The question is at which strain along the line at right angles to a shortest lattice vector under uniaxial stress the electron affinity of InSe (single layer) reaches 4.419 eV, within 0.008 eV. Calculations with PBE+D3(BJ) in GPAW provide the answer. The underlying structures are those obtained from an earlier relaxation with PBE. Calculations are available only at -1.6, -0.8, 0, +0.8 and +1.6 %, so the search is confined to these settings.

The search begins at 0 %, where the value is 4.337 eV. The result lies below the target. To find out which way to go, a further run at +0.8 % was performed, which gives 4.377 eV. A straight line through the last two results reaches the target at about +1.64 %. The nearest available setting is +1.6 %, which gives 4.419 eV. This lies within the tolerance, and the search ended there.